## Which of the crystals of space group P-6 has the density we want?

Among 11 crystals of space group P-6, we want one whose density comes to 3.84 g/cm³, within 0.30 g/cm³. The calculations use MACE-MPA-0 in MACE 0.3.16, one candidate at a time. Before we start, the table shows the known mean atomic mass of every candidate.

| candidate | mean atomic mass (u) |
|---|---|
| BaSrH3NO6 | 28 |
| Hf3Si3N8 | 52 |
| Ti3Si3N8 | 24 |
| TaAlN2 | 59 |
| Zr3Si3N8 | 34 |
| TaCrN2 | 65 |
| Co3Pd3Si2Ge | 69 |
| Ni4SiGe | 56 |
| LaY3Cl12 | 52 |
| TaNb5C6 | 60 |
| TaWMoN3 | 84 |

We can use a trend seen in earlier results for crystals of space group P-6. Those with a higher mean atomic mass mostly have a higher density, which tells us where to look.

1. Our first candidate, TaNb5C6, gives 7.98 g/cm³.
2. Since the result is too high, the next candidate should have a lower mean atomic mass. We take Zr3Si3N8 (34 u) and get 4.12 g/cm³.

We have found our crystal, so the search is finished.